# The substitution energy of sulfur-doped crystals and the search for a target value

Here, 9 sulfur-doped crystals are candidates. One of them should have a substitution energy of 1.90 eV, within 0.08 eV. The candidates are calculated one by one with PET-OMAD-S, using UPET 0.3.1. Values of change in volume per atom from earlier calculations are available for all candidates. They are shown here.

| candidate | crystal structure | defect | change in volume (%) |
|---|---|---|---|
| Ga2SbAs | R3m | S-doped, cell of 28 atoms | 0.0 |
| InAlSb2 | R3m | S-doped, cell of 28 atoms | -2.1 |
| Hf5C2N3 | R-3m | S-doped, cell of 30 atoms | 3.1 |
| Nb2MoN3 | P-6m2 | S-doped, cell of 24 atoms | 3.7 |
| NiTeSe | P3m1 | S-doped, cell of 27 atoms | -1.2 |
| Cu2SeBr | R3m | S-doped, cell of 28 atoms | -1.9 |
| Sc5InN6 | C2/m | S-doped, cell of 24 atoms | 4.2 |
| SnTe | rock salt | S-doped, cell of 32 atoms | -1.0 |
| Cd2PCl | R3m | S-doped, +2.4% biaxial strain in the (0001) plane, cell of 28 atoms | 0.7 |

The choice is guided by earlier results for sulfur-doped crystals. In these, a larger change in volume per atom mostly went with a higher substitution energy.

The first choice is S-doped Cu2SeBr, with a result of 0.17 eV.

The value is too low. The next candidate, S-doped Nb2MoN3, has a larger change in volume per atom (3.7 %). For it, 1.88 eV is obtained.

With this crystal, the search is complete after two runs.